A target band gap among crystals with the antifluorite structure

Which of 11 crystals with the antifluorite structure has a band gap of 3.05 eV, within 0.10 eV? The band gap is calculated for one candidate at a time, with HSE06 in VASP. Structure relaxation was done earlier, with PBEsol. The mean atomic mass is already available for each candidate. It is shown in the table.

```
candidate	mean atomic mass (u)
Mg2Si	26
K2O	31
Ca2Pb	96
K2S	37
Mg2C	20
Na2O	21
Li2Te	47
K2Se	52
Rb2S	68
Li2S	15
In2Sn	116
```

In crystals with the antifluorite structure, the mean atomic mass and the band gap mostly move in opposite directions, as earlier results show. Those with a higher mean atomic mass thus tend to have a smaller band gap. This guided the search.

The search starts with In2Sn. The result is 0.00 eV. This lies below the target. A lower mean atomic mass is needed. K2Se has 52 u and gives 3.12 eV. The crystal meets the condition. The search took two runs.